For Co3Ru (R-3m), we search for the biaxial strain in the (0001) plane that brings the Fermi velocity to 3.071 ×10⁵ m/s, allowing a deviation of 0.009 ×10⁵ m/s. All runs use PBEsol in VASP 6.6.1. Only the following settings are available for runs: -3, -2, -1 and 0 %.

Starting at -2 %, we find 3.137 ×10⁵ m/s. The value is above the target. With only one run we do not yet know the direction, so we try 0 % and obtain 3.019 ×10⁵ m/s.

A straight line through the last two runs reaches the target at about -0.9 %. The nearest available setting is -1 %, which gives 3.074 ×10⁵ m/s. This result is close enough to the target of 3.071 ×10⁵ m/s, and we stop here after three runs.